**Li3LaBi2 (P-3m1): the biaxial strain in the (0001) plane required for a specified density**

The aim was to find the biaxial strain in the (0001) plane at which the density of Li3LaBi2 (P-3m1) reached 6.700 g/cm³ within 0.020 g/cm³. This was determined from r2SCAN+D3(BJ)-ATM calculations in the unnamed code. The grid of settings comprised -2, -1, 0, +1 and +2 % only.

The initial setting was 0 %, giving 6.639 g/cm³. The result was too low. It is known that stretching a crystal usually lowers its density. The search therefore moved to -2 %, and this run gave 6.848 g/cm³. The straight line through the previous two runs crossed the target at about -0.6 %. At -1 %, the setting nearest to this, the value was 6.742 g/cm³. The settings -1 % and 0 % are neighbours, and the target of 6.700 g/cm³ lay between their results. Neither result fell within the tolerance, so the search ended without a match. The closest was -1 % at 6.742 g/cm³. A linear estimate between the two put the target near -0.6 %.